Tuning the mean nearest-neighbour distance of Ge3Sn3N8 (P-6) by biaxial strain in the (0001) plane

For Ge3Sn3N8 (P-6), we need the biaxial strain in the (0001) plane at which its mean nearest-neighbour distance comes to 1.909 Å within 0.001 Å. We find it with SevenNet-l3i5 runs in SevenNet. Any run has to use one of -3, -2, -1 and 0 %.

We start at 0 % and obtain 1.915 Å.

It is known that stretching a crystal usually moves its atoms apart. As the current value is too high, the search moves to -2 % and obtains 1.905 Å.

The linear estimate from the last two runs is about -1.2 %. At -1 %, the nearest setting available, the result is 1.909 Å.

The target of 1.909 Å is thus met within the tolerance after three runs.